**Steering the static permittivity of Rb2S (antifluorite) with the pressure**

Which pressure puts the static permittivity of Rb2S (antifluorite) at 5.20, allowing 0.03 either way? Runs with PBEsol in Quantum ESPRESSO provide the answer. The calculations could be run only at 0, 2, 4, 6 and 8 GPa.

We start at 0 GPa. The result is 6.29. Starting at one end of the range gave a value above the target. The search can now only go in one direction. It continues with 4 GPa. The result there is 5.29. The change went the right way without arriving. So the next run moves on to 8 GPa. It returns 5.05. By a linear estimate, the target lies near 5.5 GPa. The next run uses the closest setting, 6 GPa. It returns 5.14. The search ends without a match. Settings 4 GPa and 6 GPa are neighbours, and the target of 5.20 lies between their results. Neither result is within the tolerance, though. The closer of the two is 6 GPa, at 5.14. A straight line between them would reach the target at about 5.2 GPa.